There are 14 films that contain tungsten to choose from. We want one with a surface energy of 2.1 J/m², give or take 0.1 J/m². We calculate one candidate at a time with PBE in CP2K. The following table gives the mean nearest-neighbour distance of every candidate, taken from earlier calculations.

| candidate | crystal structure | film | mean nearest-neighbour distance (Å) |
|---|---|---|---|
| Cs2WCl6(111) | Fm-3m | 18.3 Å | 2.69 |
| W2Mo(001) | Fmmm | 13.5 Å | 2.70 |
| Sr2ZnWO6(010) | P2_1/c | 11.2 Å | 2.01 |
| NbWSi4(010) | P2_1/m | 4.6 Å | 2.55 |
| TiV2W(110) | Heusler | 8.7 Å | 2.57 |
| TaW3(110) | Fm-3m | 4.5 Å | 2.63 |
| Ag4WO4(110) | I4/mmm | 9.9 Å | 2.09 |
| CrW4(0001) | R-3m | 9.0 Å | 2.56 |
| TiWO4(001) | P2/c | 4.9 Å | 1.87 |
| WSiGe(110) | I4mm | 9.2 Å | 2.56 |
| WMo2(001) | Fmmm | 20.0 Å | 2.71 |
| WP2(010) | Cmc2_1 | 11.1 Å | 2.29 |
| NiW2(100) | I4/mmm | 8.0 Å | 2.58 |
| WO2(110) | P4_2/mnm | 7.0 Å | 1.95 |

Earlier results for films that contain tungsten show a trend. Those with a larger mean nearest-neighbour distance mostly have a higher surface energy. I used this to choose the next candidate. First we calculate Ag4WO4(110). It gives 0.3 J/m². This is too low. So we pick a crystal with a larger mean nearest-neighbour distance: CrW4(0001), with 2.56 Å. It gives 3.8 J/m². We draw a straight line through the last two results. It meets the target at a mean nearest-neighbour distance of about 2.33 Å. The nearest remaining crystal is WP2(010) (2.29 Å). Its result is 1.4 J/m². The result is below the target. The next candidate should have a larger mean nearest-neighbour distance. We choose NbWSi4(010), at 2.55 Å. It gives 2.1 J/m². This is within the tolerance. So this crystal is the one, found after four runs.